Our target is a mean nearest-neighbour distance of 2.254 Å for ScN (rock salt), with a tolerance of 0.001 Å. The setting we vary is the biaxial strain in the (110) plane, and each run uses r2SCAN in the unnamed code. Only the settings -0.75, 0, +0.75 and +1.5 % can be used for runs.

We start at −0.75 % and obtain 2.232 Å.

The current value is too low. Since stretching a crystal usually moves its atoms apart, the next setting has to lie on the side that corrects this, which is +0.75 %. It gives 2.254 Å. The result is within the tolerance, which ends the search.